The in-plane stress of HfTiNb2N4 (P2/m) as a function of biaxial strain in the (001) plane

Calculations with PBE, run in VASP 6.6.1, are used to locate the biaxial strain in the (001) plane at which the in-plane stress of HfTiNb2N4 (P2/m) comes to −6.83 GPa, with a tolerance of 0.70 GPa. Calculations are available at -1.5, -0.75, +0.75 and +1.5 % and at no other settings.

The first run, at +0.75 %, gives 3.36 GPa. The value so far is too high. Since more stretching needs more tensile stress, the next setting is −0.75 %, which gives −3.50 GPa. The linear estimate from the last two runs is about −1.48 %, and the nearest available setting, −1.5 %, yields −7.18 GPa. That is close enough to the target of −6.83 GPa, so no further run is needed.